### Setting the density of SnPbO3 (cubic perovskite) through the choice of pressure

Calculations with MS2 in VASP determine at which pressure the density of SnPbO3 (cubic perovskite) reaches 9.393 g/cm³ within 0.020 g/cm³. Computations were restricted to 0, 2.5, 5 and 7.5 GPa.

The first run, at 0 GPa, gives 9.267 g/cm³. The current value is too low, and pressure raises the density. Accordingly, 5 GPa is tried next and yields 9.524 g/cm³. From a straight line through the last two results, the target lies at about 2.5 GPa. We run at 2.5 GPa, the nearest setting available, and obtain 9.399 g/cm³. This is within tolerance of the target, and the search ends.